For KH (rock salt), the maximum zone-centre phonon frequency without LO shift depends on the pressure. Using PET-OMAD-S in UPET 0.3.1, we search for the pressure that gives 623 cm⁻¹, within 9 cm⁻¹. Consider only 0, 1.5, 3 and 6 GPa, since runs at any other setting are not possible here.

A first calculation at 0 GPa gives 442 cm⁻¹. The first value is too low, and it was obtained at an end of the range. Only one direction is left. Setting 3 GPa gives 559 cm⁻¹. A linear estimate based on the last two runs gives about 4.6 GPa. At 6 GPa, the nearest available setting, the result is 622 cm⁻¹. The value is accepted. In total, three runs were made.